# Finding the right pressure for a target density of PdTe2 (CdI2 type)

Using r2SCAN in VASP, we search for the pressure that gives PdTe2 (CdI2 type) a density of 8.707 g/cm³, within a tolerance of 0.040 g/cm³. In this set of calculations, runs are possible at 0, 1.5, 3 and 6 GPa and nowhere in between.

The first run, at 0 GPa, gives 7.987 g/cm³. The current value is too low. From physics, pressure raises the density, so the search moves on to 3 GPa. The result is 8.393 g/cm³. A straight line through the last two runs reaches the target at about 5.3 GPa. The nearest available setting is 6 GPa, and it gives 8.704 g/cm³. That meets the target, so we stop after three runs.